Which of 13 crystals of space group C2/m has a net spin moment per atom of 0.203 μB, within 0.020 μB? To find out, the net spin moment per atom was calculated for one candidate after another with PBE in VASP.

The volume per atom of each candidate is already known from earlier calculations and is listed in the table below.

```
candidate      volume per atom (Å³)
NaCrSe2                        21.0
Y2CoSi2                        18.9
Mn4CdO8                        12.5
Mn4ZnO8                        11.4
Nb6CrAs4                       17.1
MnSnSb2O8                      14.6
V6Fe11B5                       10.3
LiAg3Ir2O6                     13.1
Mn4HgO8                        18.6
Mg2FeB6                         8.9
NiAuP3                         16.4
Al2Ga3Ni2Pd11                  14.5
Lu2CoGe2                       18.7
```

Previous results indicate that, for crystals of space group C2/m, those with a larger volume per atom tend to have a smaller net spin moment per atom. I used this to select the candidates. The first candidate is V6Fe11B5, and its net spin moment per atom comes out as 0.485 μB. The value is above the target, so the next candidate has a larger volume per atom. This is Nb6CrAs4 (17.1 Å³), which gives 0.203 μB. Since this is within the tolerance, the search ended here with the crystal that was being looked for, having needed two runs.